Which biaxial strain in the (001) plane puts the strain normal to the plane of SrTi2PbO6 (P4/mmm) at 1.48 %, within 0.10 %? Calculations with r2SCAN+rVV10 in VASP 6.6.1 settle it. Runs are only available at -2, -1, +1 and +2 %.

Starting at +2 %: −1.26 %. So far the result is too low. Because a crystal that is stretched in a plane usually gets thinner across it, the setting moves to −1 %, which gives 0.71 %. The last two runs, joined by a straight line, put the target near −2.2 %. The closest available, −2 %, gives 1.45 %. That is close enough, so the search stops after three runs.